The question was at which strain along [0001] under uniaxial stress the mean nearest-neighbour distance of CoNiSi4 (R-3m) reached 2.326 Å, within 0.001 Å. We answered it with PET-OMat-S calculations in UPET 0.3.1. The answer had to come from runs at -1.5, 0, +1.5 and +3 %. Those were the only settings allowed.

A first run at 0 % came out at 2.313 Å.

Stretching a crystal usually moves its atoms apart. The value so far was too low, so this fixed the side to search. We ran +3 % and obtained 2.326 Å.

The target of 2.326 Å was met at +3 %, with 2.326 Å. That took two runs.